Among 10 point defects in crystals that contain gallium, the one with a change in volume per atom of 4.37 %, within 0.20 %, was sought by calculating one candidate after another with GFN1-xTB in tblite 0.8.0. The table below lists the distance to the site's neighbours of each candidate, as known from earlier calculations.

| candidate | crystal structure | defect | mean distance to neighbours (Å) |
|---|---|---|---|
| Al3Ga2SbAs4 | R3m | Zn-doped, cell of 40 atoms | 2.5519 |
| Ga5InAs5P | P3m1 | S-doped, cell of 36 atoms | 2.4812 |
| Al2GaAs2P | P3m1 | Te-doped, cell of 24 atoms | 2.6202 |
| AlGa2AsP2 | P3m1 | Te-doped, cell of 24 atoms | 2.7036 |
| Al2Ga2InAs5 | R3m | 25% Si | 2.3709 |
| GaB5As6 | Cm | Si-doped, cell of 36 atoms | 2.0066 |
| Al2Ga2AsP3 | Fmm2 | Cd-doped, cell of 32 atoms | 2.6627 |
| Ga4As3P | R3m | Sn-doped, −0.5% biaxial strain in the (0001) plane, cell of 32 atoms | 2.6564 |
| Al4GaAs5 | Imm2 | S-doped, cell of 30 atoms | 2.4466 |
| Al3Ga3As4P2 | Cm | 11.1% Hg | 2.6729 |

Since earlier results for point defects in crystals that contain gallium mostly pair a larger distance to the site's neighbours with a larger change in volume per atom, candidates were chosen with this in mind. Si-doped GaB5As6 is taken first, and its change in volume per atom comes to −0.18 %. To raise the value, the search moves to a larger distance to the site's neighbours and takes Zn-doped Al3Ga2SbAs4 (2.5519 Å), which gives −0.10 %. As the result falls short of the target, Te-doped AlGa2AsP2, with a larger distance to the site's neighbours of 2.7036 Å, is calculated next and gives 4.50 %. This is the crystal that was sought, and the search ends here.